The biaxial strain in the (001) plane giving GaAlN2 (P-4m2) a volume per atom of 10.58 Å³ (within 0.02 Å³) is sought. Each run uses r2SCAN+D3(BJ) in the unnamed plane-wave code. Runs are available only at -2, -1, 0, +1 and +2 %.

The first calculation, at 0 %, gives 10.79 Å³. The result is too high, and stretching a crystal usually gives it more volume. That points to -1 %, which was run next and gives 10.69 Å³. A line through the last two results gives about -2.1 %. Nearest setting is -2 %, result 10.58 Å³. That meets the tolerance. No further runs needed.